This section determines, by r2SCAN calculations in VASP, the strain along [100] under uniaxial stress that brings the uniaxial stress of W2Si3Ge (Amm2) to -11.3 GPa with a tolerance of 1.0 GPa. The set of permitted settings is limited to -2.4, -1.2, +1.2 and +2.4 %, and any run must use one of these.

Run one is made at -1.2 % and gives -5.7 GPa. The value so far is too high. Since more stretching needs more tensile stress, the next setting lies on the side this indicates, and -2.4 % gives -11.8 GPa. That lies within tolerance of the target of -11.3 GPa, and the search stops after two runs.